Which share of Ta replaced by Nb brings the density of TaB (rock salt) to 11.5 g/cm³, give or take 0.3 g/cm³? The answer comes from r2SCAN calculations in GPAW 26.7.0. Results are available for 0, 25, 50, 75 and 100 %, and nowhere in between.

First, at 0 %: 13.2 g/cm³. Starting from an end of the range produced a value that was too high, so all remaining candidates lie on one side. Next in line is 25 %, with a result of 11.7 g/cm³. With the target of 11.5 g/cm³ met within the tolerance, the search ends.